Target: a maximum atomic spin moment of 2.91 μB, within 0.07 μB. Candidates: 9 crystals that contain manganese. Method: rev-vdW-DF2 in VASP, one candidate per run. Known values of density of states near the Fermi level from earlier calculations:

<table>
<tr><th>candidate</th><th>structure</th><th>DOS within 0.2 eV of the Fermi level (states/eV per atom)</th></tr>
<tr><td>MnSiF6</td><td>P4/mmm</td><td>0.097</td></tr>
<tr><td>MnSn</td><td>P2_13</td><td>0.593</td></tr>
<tr><td>Mn3GeO4</td><td>Cm</td><td>0.469</td></tr>
<tr><td>MnPb2N2</td><td>I4/mmm</td><td>0.273</td></tr>
<tr><td>MnGa2GeTe5</td><td>P3m1</td><td>0.477</td></tr>
<tr><td>MnPTe3</td><td>R-3</td><td>0.833</td></tr>
<tr><td>Mn2PbP2</td><td>P6_3/mmc</td><td>0.641</td></tr>
<tr><td>MnTe2</td><td>P6_3mc</td><td>0.720</td></tr>
<tr><td>MnBiTe3</td><td>C2/m</td><td>0.301</td></tr>
</table>

This trend holds for crystals that contain manganese in earlier results: a higher density of states near the Fermi level mostly means a smaller maximum atomic spin moment. It guides the next choice. First, MnPb2N2: the maximum atomic spin moment is 3.10 μB. Too high, so a crystal with a higher density of states near the Fermi level is tried: MnBiTe3, at 0.301 states/eV per atom, which gives 2.92 μB. This crystal matches the target of 2.91 μB. No further candidates are needed.